Screening crystals that contain antimony by effective electron mass

Goal: find which of 13 crystals that contain antimony has an effective electron mass of 0.295 mₑ, within 0.010 mₑ. We calculate the effective electron mass one candidate at a time with TASK in GPAW. Before these calculations, all structures had been relaxed with r2SCAN. Earlier calculations give the minimum direct gap for all candidates, collected in this table.

| candidate | structure | minimum direct gap (eV) |
|---|---|---|
| RbMgSb | P4/nmm | 2.7 |
| Na2Mg2SbP | P4mm | 2.4 |
| Rb2Mg2SbP | P4mm | 2.8 |
| LiCdSb | P6_3mc | 1.0 |
| K2Mg2SbP | P4mm | 2.8 |
| B3Sb2As | P3m1 | 1.3 |
| K3Sb | P6_3/mmc | 2.2 |
| AlSbAs2 | P3m1 | 0.6 |
| Al2GaInSb4 | P-4m2 | 1.3 |
| K2CuSb | Cmcm | 2.0 |
| Cs3Sb | P6_3/mmc | 2.2 |
| In4SbP3 | P-43m | 0.9 |
| Cs2Mg2SbP | P4mm | 2.5 |

Earlier work on crystals that contain antimony suggests a rule of thumb: where the minimum direct gap is larger, the effective electron mass is mostly larger too. We follow it here. Starting with RbMgSb: 0.331 mₑ. The last result is above the target, so the search moves to a smaller minimum direct gap. Cs2Mg2SbP, with 2.5 eV, gives 0.403 mₑ. That went the wrong way for Cs2Mg2SbP. Minimum direct gap clearly isn't the whole story, but the search goes on. Since the value exceeds the target, the next candidate is K3Sb, whose minimum direct gap is smaller at 2.2 eV. Its result is 0.305 mₑ. Good enough. K3Sb comes out at 0.305 mₑ, so we stop here after three runs.